We have 15 crystals of space group Cm. We want one with a minimum direct gap of 1.322 eV, give or take 0.080 eV. Each candidate is calculated in turn, using PBE+D3(BJ) in VASP 6.6.1. We already know the formation energy of every candidate from earlier calculations. Here they are.

```
candidate    formation energy (eV/atom)
Bi3SbTe6                          -0.20
Al2BAsN4                          -0.57
Al2GaB3N6                         -0.80
Mo2Se3S                           -0.76
Sb4AsTe4Br                        -0.13
Ga2In2Se3S                        -0.53
PtSn3Se2S6                        -0.47
PtSn2Se4S2                        -0.42
BiSb3S6                           -0.37
GaIn3S4                           -0.60
Si2AsP                            -0.09
CdH2O2                            -1.09
Bi3AsSe6                          -0.31
MgPbBr2Cl2                        -1.49
Bi6Te4Se3S2                       -0.33
```

For crystals of space group Cm, past results show a trend. When the formation energy is higher, the minimum direct gap is mostly smaller. We let this guide the search. Our first calculation is for Al2GaB3N6. It gives 2.218 eV. Since the value exceeds the target, the next candidate should have a higher formation energy. This is PtSn3Se2S6, at -0.47 eV/atom, which yields 0.688 eV. A linear estimate from the last two results points to a formation energy near -0.61 eV/atom. The closest remaining candidate is GaIn3S4, with -0.60 eV/atom. Its result is 0.839 eV. To bring the value up, the next candidate has a lower formation energy: Mo2Se3S (-0.76 eV/atom). The result is 1.270 eV. This crystal is the one we were looking for.